Using r2SCAN in VASP, we search for the pressure at which the volume per atom of Ta3NbRu4 (Pmmm) equals 15.69 Å³ to within 0.02 Å³. Here the choice is limited: a run can be performed at 0, 1.5, 3 and 6 GPa, and at no other setting.

Our first run is made at 0 GPa and returns 15.87 Å³.

We know that pressure lowers the volume per atom. With the current value too high, this points us toward 3 GPa, and the run there gives 15.69 Å³. The result therefore lies close enough to the target of 15.69 Å³, and we stop after two runs.